### Search for the biaxial strain in the (10-10) plane that gives BN (wurtzite) a target density

At which biaxial strain in the (10-10) plane does the density of BN (wurtzite) come to 3.33 g/cm³, within 0.01 g/cm³? Calculations with revPBE, run in SIESTA 5.4.2, are used to answer this. Only the settings -0.8, 0, +0.8 and +1.6 % can be used for runs.

At 0 %, the first result is 3.43 g/cm³. So far the result is too high. It is known that stretching a crystal usually lowers its density. The next setting was therefore +0.8 %, which gave 3.38 g/cm³.

A straight line through the two latest results meets the target at about +1.60 %. The setting +1.6 % is taken as nearest and gives 3.33 g/cm³. This result lies within the tolerance, so no further runs are needed. Total: three runs.